This entry tracks a search over biaxial strain in the (001) plane for ZrSi4GeN8 (Pm). The target is a volume per atom of 11.651 Å³ within 0.030 Å³, and each run uses PBE in VASP. Only -3.6, -2.4, -1.2 and 0 % are available as settings for the runs.

The search starts at 0 %, which gives 12.020 Å³. Result too high at this point. It is known that stretching a crystal usually gives it more volume. Following that, -2.4 % was tried and gave 11.651 Å³. This meets the tolerance. Search finished.